Target: a minimum optical phonon frequency of 71.74 cm⁻¹ for YbSi (Cmcm), within 0.40 cm⁻¹. The strain along [100] under uniaxial stress is varied. Runs use MACE-MPA-0 in MACE 0.3.16. Runs are available only at -0.8, 0, +0.8 and +1.6 %.

Run 1 at 0 % gives 69.56 cm⁻¹. This is below the target. To find the direction, a second run is made at +1.6 %. It gives 62.85 cm⁻¹. A linear estimate from the last two runs puts the target at about -0.52 %. The next run is at -0.8 %, the nearest setting. Result: 71.63 cm⁻¹. That is close enough to 71.74 cm⁻¹. Search done after three runs.